The task is to pick out, from 11 crystals that contain silicon, a crystal whose Young's modulus is 272 GPa within 6 GPa. Candidates are run one after another with PET-MAD-S 1.6+D3(BJ) in UPET. Table of volumes per atom for the candidates, taken from earlier calculations:

| candidate | structure | volume per atom (Å³) |
|---|---|---|
| Si4GePbN8 | F-43m | 9.4 |
| Al2SiO5 | P-1 | 9.1 |
| ZrSiC2 | P6_3mc | 13.3 |
| TiSi4C5 | R3m | 10.8 |
| SiGe2Pb3C6 | P31m | 14.7 |
| MgZnSiGeN4 | P1 | 10.9 |
| Ti3Pt3SiGe2 | C222_1 | 17.0 |
| Si3GeSn2N8 | Pm | 12.3 |
| CdAg2SiTe4 | I-42m | 31.0 |
| MgSiO3 | R-3 | 8.7 |
| ZrHf3Si4S4 | I4mm | 16.4 |

Past results for crystals that contain silicon: where the volume per atom is larger, the Young's modulus is mostly lower. Choosing candidates on that basis.

Run 1: ZrSiC2, with a Young's modulus of 186 GPa. Going to a smaller volume per atom because the value is too low: MgSiO3, volume per atom 8.7 Å³, result 339 GPa. From a linear estimate the target should lie at a volume per atom of about 10.7 Å³. The nearest candidate still untried is TiSi4C5, at 10.8 Å³, which gives 335 GPa. The value is too high, so the next pick has a larger volume per atom. Si3GeSn2N8, with 12.3 Å³, gives 192 GPa. The last two results, joined by a straight line, meet the target at a volume per atom of about 11.5 Å³. Of the remaining crystals, MgZnSiGeN4 (10.9 Å³) is closest. It gives 269 GPa. Match found: this is the crystal that was looked for. Search closed.